Which biaxial strain in the (001) plane brings the density of CoSi2 (fluorite) to 5.05 g/cm³? We accept results within 0.01 g/cm³. Each run is done with GPAW at the PBEsol level. The list of possible settings is fixed: -0.8, 0, +0.8 and +1.6 %. Runs at other settings are not possible.

Starting point: +0.8 %. This gives 5.03 g/cm³. The last result is too low. The relevant physics is that stretching a crystal usually lowers its density. 0 % lies on the side this suggests. Its result is 5.06 g/cm³.

That is close enough to 5.05 g/cm³. We stop after two runs. If exactly 5.05 g/cm³ is needed, interpolation points to about +0.267 %.